# Band gap search among crystals that contain arsenic

Task: find which of 11 crystals that contain arsenic has a band gap of 1.167 eV, within 0.050 eV. Band gap calculated one candidate at a time with PBEsol in GPAW. Table of candidates with mean atomic mass, known in advance:

| candidate | structure | mean atomic mass (u) |
|---|---|---|
| BiAs3Te4Se2 | Imm2 | 110.2 |
| Ba2ZnAs2 | Ibam | 98.0 |
| Al6As5P | Cm | 47.3 |
| Al3InAs2P2 | Fmm2 | 50.9 |
| SrAs2O6 | P-31m | 37.1 |
| TaNbAs2P2 | Cm | 80.9 |
| AlGaSb4As6 | P3m1 | 86.1 |
| CsMnAs | P4/nmm | 87.6 |
| Zn4SiSn3As8 | C2 | 77.8 |
| Mg4As2S | P-6m2 | 39.9 |
| BeGeAsP | I2_12_12_1 | 46.9 |

Guide for the search: in earlier results for crystals that contain arsenic, band gap mostly falls as mean atomic mass rises, a higher mean atomic mass going with a smaller band gap. AlGaSb4As6 first. Result 0.000 eV. This is too low, so the next candidate has a lower mean atomic mass: Al3InAs2P2, with 50.9 u. It gives 1.202 eV. That meets the target of 1.167 eV, so this crystal is the one looked for. Stopped after two runs.